# Biaxial strain in the (001) plane required for a target density in C (diamond)

For C (diamond), the biaxial strain in the (001) plane giving a density of 3.599 g/cm³, within 0.007 g/cm³, was sought. The runs used PBEsol in Quantum ESPRESSO. Runs were available for -2.25, -1.5, -0.75 and 0 %, and only for these.

The first run, at -2.25 %, gave 3.699 g/cm³. It is known that stretching a crystal usually lowers its density. With the value too high, -1.5 % was chosen next and gave 3.650 g/cm³.

The straight line through the last two points crossed the target at about -0.72 %. At -0.75 %, the nearest setting, the result was 3.602 g/cm³. With this the target of 3.599 g/cm³ was met within the tolerance, and the search stopped.